For TiWO4 (Cmmm), the biaxial strain in the (010) plane was varied to bring the mean nearest-neighbour distance to 1.9866 Å, within 0.0020 Å. Each run was a revPBE calculation in SIESTA. Calculations could be done only for the settings -2, -1, 0, +1 and +2 %, and no values between or beyond these were available.

A first run was made at 0 %. It gave 1.9985 Å. At this point the value was too high. From physics, stretching a crystal usually moves its atoms apart. Following this, -1 % was run next and gave 1.9867 Å. As this was close enough to 1.9866 Å, the search was finished.